Task: among 10 crystals of three elements, find one with a formation energy of -0.53 eV/atom, within 0.08 eV/atom. Each candidate is calculated in turn with LDA in SIESTA 5.4.2. Earlier calculations give the volume per atom of each candidate. The table lists them.

```
candidate         volume per atom (Å³)
WMoN2 (P6_3/mmc)                 9.791
TaMoTe4 (P-6m2)                 24.907
Bi2SbSe3 (P-3m1)                26.732
Sc2InN3 (I4/mmm)                11.447
Ca2TaO4 (Cmce)                  12.649
GeSb2S4 (I-4m2)                 22.512
GaBP2 (P-4m2)                   15.344
VInO4 (Cmmm)                    11.027
ZrTiN2 (C2/m)                   10.488
LiInTe2 (P3m1)                  31.037
```

For crystals of three elements, those with a larger volume per atom mostly have a higher formation energy. This guides the choice. Start with Ca2TaO4. The result is -3.40 eV/atom. The result is below the target. We pick a crystal with a larger volume per atom. This is LiInTe2, at 31.037 Å³. It gives -0.52 eV/atom. So this is the crystal we wanted. It meets -0.53 eV/atom.